## The minimum direct gap of crystals of space group P3_121 and the selection of a candidate

In this section, 12 crystals of space group P3_121 were searched for one with a minimum direct gap of 0.970 eV to within 0.200 eV. The runs were made one after another with r2SCAN in GPAW.

Before the search, the mean atomic mass of every candidate was available. These values are listed in the table that follows.

| candidate | mean atomic mass (u) |
|---|---|
| In2O3 | 55.5 |
| BAsO4 | 25.0 |
| B2Se3 | 51.7 |
| AlAsO4 | 27.7 |
| GeO2 | 34.9 |
| HgSe | 139.8 |
| AlPO4 | 20.3 |
| CdTe | 120.0 |
| BPO4 | 17.6 |
| BNO4 | 14.8 |
| GeS2 | 45.6 |
| TiO2 | 26.6 |

The selection was guided by earlier results for crystals of space group P3_121, in which the minimum direct gap was mostly smaller where the mean atomic mass was higher.

The first crystal calculated was GeO2. Its minimum direct gap came out at 4.124 eV. This was too high, so a crystal with a higher mean atomic mass was taken next: In2O3, whose mean atomic mass was 55.5 u. It gave 0.942 eV. This crystal matched the target, and the search was complete after two runs.